Which of the films that contain gallium has the wanted band gap

The task was to find a crystal with a band gap of 1.40 eV, within 0.09 eV, among 11 films that contain gallium. Calculations used r2SCAN in VASP 6.6.1, one crystal after another.

We started from earlier results. The table gives the mean nearest-neighbour distance for each candidate.

```
candidate          crystal structure    film  mean nearest-neighbour distance (Å)
GaInO3(11-20)                    R3c  10.5 Å                                 1.94
GaIn2Te2Se(11-20)               P3m1   6.3 Å                                 2.76
Ga4InP5(010)                      Cm   7.8 Å                                 2.35
GaAs(110)                zinc blende   6.1 Å                                 2.44
GaP(110)                 zinc blende  11.5 Å                                 2.34
ScGaO3(001)                     Pnma   5.0 Å                                 1.93
GaInP2(11-20)                   P3m1   8.0 Å                                 2.38
Al3GaBiAs3(11-20)                R3m   6.2 Å                                 2.48
Ga3AlN4(010)                      Cm   7.9 Å                                 1.87
GaRu3(100)                    I4/mmm   3.7 Å                                 2.49
Al3Ga2Sb4P(11-20)                R3m   8.5 Å                                 2.56
```

The choice followed earlier results for films that contain gallium. In these, the band gap was mostly smaller where the mean nearest-neighbour distance was larger.

We started with ScGaO3(001). It gave 3.44 eV. This was too high. We picked Al3GaBiAs3(11-20), with a larger mean nearest-neighbour distance of 2.48 Å. The result was 0.28 eV. The linear estimate gave a mean nearest-neighbour distance of about 2.29 Å. GaP(110), at 2.34 Å, was the nearest candidate left. Its result was 1.39 eV. This was the one. It met the target of 1.40 eV, and the search ended after three runs.